For GeSeS (P3m1), we looked for the biaxial strain in the (0001) plane at which the mean nearest-neighbour distance was 2.462 Å, give or take 0.001 Å. We ran PBE+D3(BJ) in GPAW at one setting after another. We could only run calculations at -2.4, -1.6, -0.8 and 0 %, so we limited the search to these settings.

At 0 %, the first calculation gave 2.479 Å.

We were too high at this stage. Since stretching a crystal usually moves its atoms apart, we moved to -1.6 %, on the side that should correct this. That run gave 2.462 Å.

That was close enough, and the search ended here.